To find which of 13 crystals that contain tantalum has a formation energy of −0.5103 eV/atom within 0.1000 eV/atom, calculations with MACE-MPA-0 in MACE were carried out candidate by candidate. Earlier calculations have provided the mean nearest-neighbour distance for each candidate. These values are given below.

```
candidate   structure  mean nearest-neighbour distance (Å)
Sr2TaAlO6      P4/mmm                               2.1070
Ta3V3B8            Cm                               2.0138
SrTaZn4Sb4       P2/m                               2.7693
Ti3TaSi8         C222                               2.5459
Y2TaPO8            Cm                               1.8886
TaNi6SiGe         P-6                               2.4100
TaCrH            Amm2                               1.8782
TaW5N6           C2/m                               2.1759
Ca2TaRuO6      P4/mmm                               2.1060
TaNbW2         P4/mmm                               2.8105
TiTaNb2Re4       P2/m                               2.6951
TaSi2        fluorite                               2.6284
TaW2N3          P-62c                               2.1827
```

Among crystals that contain tantalum, a larger mean nearest-neighbour distance has been found in earlier results to go mostly with a higher formation energy, and the choice of candidates was guided accordingly.

The search was begun with Ca2TaRuO6, for which −2.5012 eV/atom was obtained. As the value fell short of the target, TaSi2, whose mean nearest-neighbour distance is larger at 2.6284 Å, was calculated next and gave 0.4881 eV/atom. Drawing a straight line through the last two results gives a mean nearest-neighbour distance of about 2.4539 Å. Calculation of TaNi6SiGe, the nearest remaining candidate at 2.4100 Å, yielded −0.2816 eV/atom. A crystal with a smaller mean nearest-neighbour distance was needed after this high value, and TaW2N3, at 2.1827 Å, was calculated, giving −0.5204 eV/atom. With −0.5204 eV/atom, TaW2N3 lies within the tolerance of the target. The search required four runs.